## Tuning the mean nearest-neighbour distance of Cs2PtC2 (P-3m1) by strain along [0001] under uniaxial stress

We look for the strain along [0001] under uniaxial stress at which the mean nearest-neighbour distance of Cs2PtC2 (P-3m1) reaches 2.2176 Å, within 0.0010 Å, using PBEsol in SIESTA. The available settings are 0, +1.5, +3 and +4.5 %, and runs are limited to these.

A first run at +4.5 % returns 2.2431 Å. It is known that stretching a crystal usually moves its atoms apart. As the current value is too high, the search moves to +1.5 % and obtains 2.2263 Å. Drawing a straight line through the last two points puts the target near -0.1 %. We run the closest available setting, 0 %, and get 2.2177 Å. This lies within the tolerance of the target, so the search ends after three runs.

For reference, all runs appear in the following table in order of execution.

```
strain (%)  mean nearest-neighbour distance (Å)
4.5                                      2.2431
1.5                                      2.2263
0                                        2.2177
```